Which of the crystals of space group P-3m1 has the desired minimum direct gap

This section searches 12 crystals of space group P-3m1 for one with a minimum direct gap of 1.6 eV, to within 0.1 eV. Candidates are calculated one at a time with PBE in GPAW. The crystal structures were not relaxed with the method used for the properties but, in a preceding step, with PBEsol. The mean atomic mass of every candidate is already known and is listed in the following table.

```
candidate	mean atomic mass (u)
Pb3SeS2	127.4
K3NaS2O8	23.7
W2MoO9	50.6
Sc2AlN3	26.5
ScGaCu2O4	38.2
NaAgCl2	50.4
LuYAl2O6	41.4
Rb4TiPtBr12	85.8
SrZn2P2	56.1
Y3ScO6	40.8
Pb3Se2S	135.3
HfSn2O6	56.9
```

The choice was guided by a trend seen in earlier results for crystals of space group P-3m1, namely that a higher mean atomic mass mostly comes with a smaller minimum direct gap.

For SrZn2P2, the first candidate, the minimum direct gap is 1.0 eV. Since the result lies below the target, the next candidate should have a lower mean atomic mass. This is LuYAl2O6, with 41.4 u, and its calculation gives 4.0 eV. A linear estimate from the two most recent results places the target near a mean atomic mass of 53.2 u. Among the crystals left, W2MoO9, with 50.6 u, is closest and yields 0.5 eV. By a linear estimate from the last two runs, the target lies at a mean atomic mass of about 47.7 u. The calculation for the nearest remaining candidate, NaAgCl2 with 50.4 u, gives 1.6 eV. With this result the search is complete: this crystal is the one that was looked for, and it took four runs to find it.